For Hf3Te2Se2S2 (C2), the question was at which share of Hf replaced by Zr its lattice parameter a would equal 6.6065 Å, to within 0.0030 Å. Runs with r2SCAN+D3(BJ) in the unnamed plane-wave code were made to answer it. Only the settings 0, 33.3, 66.7 and 100 % were available for the runs.

The first value obtained, at 0 %, was 6.5504 Å. Since the first run was at the limit of the range and gave too low a value, every remaining candidate lay on one side of it. The following run used 33.3 % and returned 6.5629 Å.

That step moved towards the target without reaching it, and a run further on, at 66.7 %, gave 6.5866 Å. A linear estimate from the last two runs put the target at about 95 %, so the next run was made at the nearest available setting, 100 %. It gave 6.6082 Å. The result lay within the tolerance of the target, so the search for 6.6065 Å was complete after four runs.